### Volume per atom of Cu2TeSe (P-6m2) as a function of biaxial strain in the (0001) plane

The task is to find the biaxial strain in the (0001) plane at which Cu2TeSe (P-6m2) has a volume per atom of 17.831 Å³, within 0.010 Å³. The runs use MS2 in GPAW 26.7.0. Runs can be made only at -3, -2, -1 and 0 %. Settings in between cannot be run.

At 0 %, the first run gives 18.022 Å³. Because stretching a crystal usually gives it more volume and the current value is too high, the next setting to try is −1 %. This yields 17.911 Å³. From the last two runs, a straight line puts the target at about −1.7 %. At −2 % the value is 17.828 Å³. This lies within the tolerance. The search ends.